For Ga3InAs4 (Amm2), the biaxial strain in the (001) plane is varied until the density is within 0.01 g/cm³ of 5.06 g/cm³. The runs use SevenNet-0 in SevenNet. Results can be obtained for 0, +1.5, +3 and +4.5 %, and for no setting in between or beyond.

A first run at +4.5 % yields 4.94 g/cm³. So far the result is too low. It is known that stretching a crystal usually lowers its density. This points to +1.5 % as the next setting, and it gives 5.06 g/cm³. This meets the target within the tolerance. The search ends after two runs.